There are 13 crystals of space group Pmc2_1 that contain silicon to choose from. We want one with a Young's modulus of 151.61 GPa, give or take 3.00 GPa. We calculate one candidate at a time with SevenNet-l3i5 in SevenNet. Earlier calculations give the formation energy for each candidate. They are listed in the table below.

```
candidate   formation energy (eV/atom)
ZrTiSi2                         -0.827
Ru2SiP                          -0.603
YVSi2                           -0.427
ScTaSiGe                        -0.541
Ni3PdSi4                        -0.502
Ni2SiGe                         -0.405
PdRuSi2                         -0.607
ScNbSiGe                        -0.643
PdPtSiGe                        -0.527
Ti2GaSi                         -0.604
Pd4SiGe                         -0.609
CoPdSi2                         -0.537
TaIr2MoSi2                      -0.711
```

Earlier results for crystals of space group Pmc2_1 that contain silicon show a trend. Those with a higher formation energy mostly have a lower Young's modulus. I used this to choose the next candidate. For Pd4SiGe, the first candidate, we get 69.30 GPa. That value is too low. We move to a lower formation energy and take ZrTiSi2, whose formation energy is -0.827 eV/atom. The result is 193.65 GPa. We draw a straight line through the last two results. It meets the target at a formation energy of about -0.753 eV/atom. The nearest remaining crystal is TaIr2MoSi2 (-0.711 eV/atom). Its result is 160.76 GPa. A linear estimate from the last two results gives a formation energy of about -0.679 eV/atom. ScNbSiGe is the closest of the remaining candidates, with -0.643 eV/atom. It gives 153.19 GPa. The value is close enough to 151.61 GPa. This crystal is the answer.